Searching crystals that contain tellurium for a given formation energy

There are 9 crystals that contain tellurium to choose from. We look for one with a formation energy of -0.591 eV/atom, within 0.020 eV/atom, calculating one candidate at a time with PBEsol in VASP 6.6.1. For each candidate, the mean atomic mass is known in advance, as listed below.

<table>
<tr><th>candidate</th><th>structure</th><th>mean atomic mass (u)</th></tr>
<tr><td>BiTe</td><td>zinc blende</td><td>168.29</td></tr>
<tr><td>Zn5Te2S3</td><td>R3m</td><td>67.83</td></tr>
<tr><td>NaLiMn3Te4</td><td>Cm</td><td>78.35</td></tr>
<tr><td>Zn3PbTe4</td><td>P6_3mc</td><td>114.22</td></tr>
<tr><td>MgAg2SnTe4</td><td>Aem2</td><td>108.64</td></tr>
<tr><td>GaInTe2H2</td><td>Pmm2</td><td>73.63</td></tr>
<tr><td>AuBiTe2</td><td>R3m</td><td>165.29</td></tr>
<tr><td>Cd5HgTe6</td><td>P-3m1</td><td>127.35</td></tr>
<tr><td>GaAgHg2Te4</td><td>I-42m</td><td>136.15</td></tr>
</table>

The choice is guided by a trend seen in earlier results for crystals that contain tellurium. In these, the formation energy is mostly higher where the mean atomic mass is higher.

The search starts with GaAgHg2Te4. The result is -0.183 eV/atom.

The next candidate, GaInTe2H2, has a lower mean atomic mass of 73.63 u, since the last result was too high. It gives 0.128 eV/atom.

The result for GaInTe2H2 moved away from the target, against the rule of thumb. The mean atomic mass is evidently not all that counts. The search continues. The next candidate, Zn5Te2S3, has a lower mean atomic mass of 67.83 u, since the last result was too high. It gives -0.577 eV/atom.

This lies within the tolerance. This crystal is the one that was sought.